## Matching a chosen band gap within crystals of space group P3m1

This search goes through 10 crystals of space group P3m1 one at a time, calculating the band gap with G0W0@HSE06 in VASP, until one reaches 6.23 eV within 0.20 eV. The crystal structures had been relaxed beforehand with PBEsol.

Known values of mean atomic mass for all candidates:

```
candidate	mean atomic mass (u)
ZnHgSeS	94
HgPtS2	115
Al2GaInN4	37
AlBN2	16
GaBN2	27
ScAl2InN4	34
HgPbSeS	130
HgSnS2	96
ScBN2	21
Al2InBN4	29
```

Earlier results for crystals of space group P3m1 show that those with a higher mean atomic mass mostly have a smaller band gap, which guides the choice here. The calculation for ScAl2InN4, the first candidate, gives 3.05 eV. Too low. Moving to a lower mean atomic mass, we try AlBN2 (16 u), which gives 6.15 eV. This crystal meets the target of 6.23 eV, so no further candidates need checking.